## Setting the band gap of SrS (rock salt) by adjusting the thickness of a film with (001) faces

Using LDA in VASP, we look for the thickness of a film with (001) faces that brings the band gap of SrS (rock salt) to 2.279 eV, within 0.005 eV. For the structures, we used geometries relaxed with r2SCAN. Any answer must be taken from the settings that can actually be run, which are 9, 12, 14.9 and 17.9 Å.

We start at 12 Å, which gives 2.331 eV. That is too high, and a single run does not show which way to go, so a second run is made at 17.9 Å. It gives 2.278 eV. That is close enough to the target of 2.279 eV, and the search stops after two runs.